Target for this series: a mean nearest-neighbour distance of 2.493 Å for Al2Pt (antifluorite), within 0.002 Å, by adjusting the thickness of a film with (111) faces. Calculations are done with PBEsol in VASP. Calculations could be carried out only at the following settings: 3.4, 6.8, 10.2 and 13.6 Å.

At 10.2 Å, the result was 2.511 Å.

As the value is too high and the direction is not yet known, a second point was calculated at 6.8 Å. The result was 2.494 Å.

The result agrees with the target of 2.493 Å within the tolerance, so no further runs are needed. The search took two runs.